# Search among crystals of four elements for a target longitudinal speed of sound

This search covers 9 crystals of four elements. It looks for a longitudinal speed of sound of 3.578 km/s, within 0.100 km/s. Each run is a PET-OMat-S calculation in UPET for a single candidate.

Earlier calculations give the mean nearest-neighbour distance for every candidate. The table lists them.

| candidate | structure | mean nearest-neighbour distance (Å) |
|---|---|---|
| AlGaInAs3 | P3m1 | 2.5285 |
| Mg2ZnCdO4 | R-3m | 2.1773 |
| TiVCrN3 | P-3m1 | 2.0645 |
| Li6VBr4Cl4 | I4/mmm | 2.5815 |
| K2CuPbBr6 | Fm-3m | 2.8870 |
| ZnInAsSe | R3m | 2.5325 |
| NbNiWSi6 | I4mm | 2.4610 |
| ZnGa2SnN4 | I-42m | 2.0055 |
| CoCu2SnS4 | C2 | 2.3017 |

Guide for the search: earlier results for crystals of four elements. In these, the longitudinal speed of sound is mostly lower where the mean nearest-neighbour distance is larger.

The first calculation is for AlGaInAs3. The result is 4.596 km/s. Too high. The next pick is Li6VBr4Cl4, whose mean nearest-neighbour distance is larger, at 2.5815 Å. It gives 3.859 km/s. Since the value is too high, K2CuPbBr6 follows. Its mean nearest-neighbour distance of 2.8870 Å is larger. The calculation gives 2.820 km/s. Outcome: no crystal found. Range expected for the mean nearest-neighbour distance: 2.5815 Å to 2.8870 Å. This range follows from the results so far and the search rule. No untried candidate lies within it. Closest result: 3.859 km/s, obtained for Li6VBr4Cl4. Runs made in total: three runs.